At which pressure does YScAlN3 (P2/c) reach a minimum direct gap of 0.710 eV, within 0.010 eV? We answer this with rSCAN calculations in VASP 6.6.1. All crystal structures used here come from an earlier relaxation with PBEsol. Runs can only be done at 0, 5, 10 and 15 GPa.

A first run at 15 GPa returns 0.580 eV.

Starting from an extreme setting left just one direction open once the first value proved too low. Next in line is 5 GPa, which yields 0.709 eV.

Since this falls within the tolerance, no further run is needed.